AsOF (Cc): lattice parameter b as controlled by pressure

Target: a lattice parameter b of 9.160 Å ± 0.070 Å for AsOF (Cc). The setting varied is pressure, and each run is an HSE06+D3 calculation in VASP. The available settings are limited to 0, 2, 4 and 8 GPa.

A first calculation at 0 GPa returns 9.848 Å. The current value is too high, and pressure usually shortens the lattice parameters. The search therefore continued with 2 GPa, which produced 9.194 Å. That lies close enough to 9.160 Å, and the search stops after two runs.